### Matching a wanted band gap among crystals of four elements

We search 12 crystals of four elements for a band gap of 0.605 eV, allowing a deviation of 0.090 eV. The calculations, one candidate at a time, use HSE06@PBE in GPAW 26.7.0. The structures entering these calculations come from an earlier relaxation with rev-vdW-DF2. We can use the mean atomic mass, which is already known for all candidates, and which the table below lists.

```
candidate          mean atomic mass (u)
GePbSeS (Pmn2_1)                     98
ZnCdGe2O4 (Cm)                       48
MoSiN2F4 (Amm2)                      29
BiSbSe2S (Cm)                       104
GaAsP2Se6 (P2_1)                     68
YGe2SbTe5 (P3m1)                    110
Ge2Pb2TeSe3 (Pm)                    116
AlB3P2N2 (Cm)                        19
AlB5P2N4 (Cm)                        17
GaTlBr2Cl2 (C2/m)                    84
Pb4TeSeS2 (Pm)                      137
CaSnI2F2 (P4mm)                      75
```

Since earlier results for crystals of four elements show that those with a higher mean atomic mass mostly have a smaller band gap, we let the mean atomic mass guide our choice.

We begin the search with CaSnI2F2, obtaining a band gap of 2.862 eV. The result lies above the target. Following the rule of thumb, we pick a crystal whose mean atomic mass is higher, namely Pb4TeSeS2 (137 u), and obtain 0.678 eV. With this result the search is over, because this crystal is the one being sought.